## Selecting a crystal from crystals of three elements by its mean nearest-neighbour distance

The aim is to find, among 10 crystals of three elements, a crystal with a mean nearest-neighbour distance of 2.816 Å, accepted within 0.030 Å. Each candidate is calculated separately with PET-MAD-S 1.6, using UPET. For all candidates, the mean atomic mass is available before the search begins. The values are as follows.

```
candidate     structure  mean atomic mass (u)
Ag2BrCl            Amm2                  82.8
ZrTiSi4            Pmmn                  41.9
BaIF       half-Heusler                  94.4
ZnCdSe2              Cm                  83.9
ZrRu3N4            C2/m                  56.3
Cd3TeSe2           Immm                 103.8
Hg3SeS2            P3m1                 124.1
Li2TiO3            Immm                  18.3
SiGe3O8              C2                  31.2
Cd2As3I            C2/c                  96.1
```

For crystals of three elements, earlier results indicate that the mean nearest-neighbour distance is mostly larger where the mean atomic mass is higher. The search uses this to decide which candidate to try.

The first calculation is for ZrRu3N4. Its mean nearest-neighbour distance comes out as 2.136 Å.

To bring the value up, the next candidate should have a higher mean atomic mass. The choice is Cd3TeSe2, at 103.8 u, which gives 2.840 Å.

The target of 2.816 Å is met by Cd3TeSe2, with a calculated value of 2.840 Å.